# Matching a target band gap among crystals of space group P4/mmm that contain iodine

The question is which of 10 crystals of space group P4/mmm that contain iodine has a band gap of 0.5 eV, to within 0.1 eV. We answer it with PBE calculations in ABINIT 10.8.3, one candidate at a time. For each candidate, the formation energy is known from earlier calculations and appears in the table below.

| candidate | formation energy (eV/atom) |
|---|---|
| Cs2SnPbI6 | −1.11 |
| Rb5ICl4 | −1.79 |
| Cs2IBr | −1.74 |
| Li6IClO2 | −1.67 |
| CsKSn2I6 | −1.02 |
| K2IBr | −1.64 |
| Cs5ICl4 | −1.84 |
| K5ICl4 | −1.78 |
| Li6S2ICl | −1.34 |
| Li6Se2ICl | −1.24 |

In earlier results for crystals of space group P4/mmm that contain iodine, the band gap is mostly smaller where the formation energy is higher. This guides which candidate we examine next.

The search begins with Li6S2ICl, which yields 3.7 eV. Being above the target, this points to a crystal with a higher formation energy, and CsKSn2I6, at −1.02 eV/atom, yields 0.5 eV. The result identifies this crystal as the one sought.